Identifying a crystal of suitable maximum zone-centre phonon frequency without LO shift among crystals of space group P4/mmm that contain chlorine

To find a maximum zone-centre phonon frequency without LO shift of 204.4 cm⁻¹ within 3.0 cm⁻¹ among 8 crystals of space group P4/mmm that contain chlorine, the candidates are calculated one by one with SevenNet-l3i5 in SevenNet.

Earlier calculations give the bulk modulus of each candidate, listed in the following table.

```
candidate  bulk modulus (GPa)
CsKSn2Cl6                  22
CuAgCl2                    52
Sr2SbCl                    26
Ag2ClF                     46
KCuCl2                     27
Mg2SnPCl3                  62
CsPbBrCl2                  19
LiCuCl2                    44
```

For crystals of space group P4/mmm that contain chlorine, earlier results indicate that the bulk modulus and the maximum zone-centre phonon frequency without LO shift mostly rise together: a higher bulk modulus tends to accompany a higher maximum zone-centre phonon frequency without LO shift. The choice of candidates follows this. For CsPbBrCl2, the first candidate, the calculation gives 105.1 cm⁻¹. The result lies below the target. The search therefore moves to CuAgCl2, whose bulk modulus is higher at 52 GPa, and obtains 204.1 cm⁻¹. With this result the search for a crystal matching 204.4 cm⁻¹ is complete.